## The formation energy of crystals that contain silver: looking for a target value

The target is a formation energy of -1.3411 eV/atom, within 0.0900 eV/atom, among 11 crystals that contain silver. Calculations with OFR2 in VASP 6.6.1 were done for one candidate at a time. For each of the candidates, the volume per atom is known from previous calculations. These values are given below.

```
candidate    structure  volume per atom (Å³)
AlAgO2        P6_3/mmc                 10.96
CuAgHgSiTe4        I-4                 28.98
Zr3Al3Ag2Pd      P-62m                 18.00
Ta2Ag3          I4/mmm                 16.92
AlCd2AgSe4       I-42m                 26.13
LiTa2AgO6           R3                 11.44
TlCd2AgSe4       I-42m                 28.40
In3AgAs2Te2      P-4m2                 30.54
CuAg         CsCl type                 14.08
GaAgO2        P6_3/mmc                 11.93
InCd2AgSe4       I-42m                 27.84
```

In earlier results for crystals that contain silver, the volume per atom and the formation energy mostly rise together, with a larger volume per atom going with a higher formation energy, and this guided the choice.

First, Ta2Ag3 was calculated, and the result is 0.3006 eV/atom.

As this is too high, a crystal with a smaller volume per atom was needed, and AlAgO2, at 10.96 Å³, gives -2.0490 eV/atom.

Based on a straight line through the last two results, the volume per atom needed is about 12.76 Å³. The closest remaining candidate is GaAgO2 (11.93 Å³), giving -1.3371 eV/atom.

This is within the tolerance, so this crystal is the one that was being looked for.